## Screening crystals that contain potassium for a chosen formation energy

Which of 14 crystals that contain potassium has a formation energy of −0.7368 eV/atom, within 0.1000 eV/atom? To answer this, the formation energy was calculated one candidate at a time using PBEsol in GPAW 26.7.0. The following table gives the mean atomic mass of each candidate, which was known before the search.

| candidate | structure | mean atomic mass (u) |
|---|---|---|
| CsKSnF6 | P3m1 | 44.97 |
| K2MgH2F2 | I4/mmm | 20.36 |
| KNaF2 | R-3m | 25.02 |
| KAg2Sb | Heusler | 94.15 |
| K2AuAsCl6 | Fm-3m | 56.28 |
| K2GeSnBr6 | Pm | 74.90 |
| KBiF4 | Cmmm | 54.01 |
| K2TaCl6 | Fm-3m | 52.43 |
| KVAg2F6 | Fm-3m | 41.98 |
| K2Pd3Se4 | Fddd | 79.26 |
| KTlCl2 | P-3m1 | 78.59 |
| KNa4LiSb2 | R-3m | 47.69 |
| KBiS2 | R-3m | 78.05 |
| K6SiTe | Pmmm | 48.78 |

Earlier results for crystals that contain potassium show that those with a higher mean atomic mass mostly also have a higher formation energy, and this trend was used to guide the choice of candidates.

1. Starting with KNaF2, the formation energy comes out as −2.6733 eV/atom.
2. The result is too low, which points to a higher mean atomic mass. The next candidate is therefore K2GeSnBr6, with a mean atomic mass of 74.90 u, and it gives −1.2362 eV/atom.
3. According to a straight line through the last two results, a mean atomic mass of about 92.23 u should meet the target. The closest of the remaining crystals is KAg2Sb, with 94.15 u, which gives 0.0439 eV/atom.
4. From a linear estimate based on the last two results, the target lies at a mean atomic mass of about 82.41 u. I therefore chose K2Pd3Se4, the nearest remaining candidate with 79.26 u, which gives −0.6862 eV/atom.

This value is sufficiently close to the target, so this crystal is the one the search was aiming for.